We seek the pressure for which the calculated Debye temperature of Au (fcc) equals 155.2 K within 1.0 K. All runs use PBEsol in VASP. Only the settings 0, 3, 6 and 12 GPa can be computed.

The search starts at 0 GPa. The result there is 146.7 K.

Since the first run sat at the end of the available range and fell short of the target, the remaining candidates all lie on one side. 3 GPa is taken next and yields 155.0 K. The target is reached within the tolerance after two runs, and the search ends here.